**Tuning the volume per atom of HfS2 (CdI2 type) by strain along [11-20] under uniaxial stress**

Calculations with rev-vdW-DF2 in Quantum ESPRESSO are used to find the strain along [11-20] under uniaxial stress that brings the volume per atom of HfS2 (CdI2 type) to 22.39 Å³, within 0.02 Å³. Calculations can be done at -0.75, 0, +0.75 and +1.5 % and at no other setting.

At +0.75 %, the first run gives 22.33 Å³. It is known that stretching a crystal usually gives it more volume. With the current value too low, the search continues at +1.5 %, which yields 22.43 Å³. Since +0.75 % and +1.5 % are neighbours and their results bracket 22.39 Å³ without either falling within the tolerance, the search stops here. Of the two, +1.5 % is closer, at 22.43 Å³, and a straight line between them meets the target at about +1.20 %.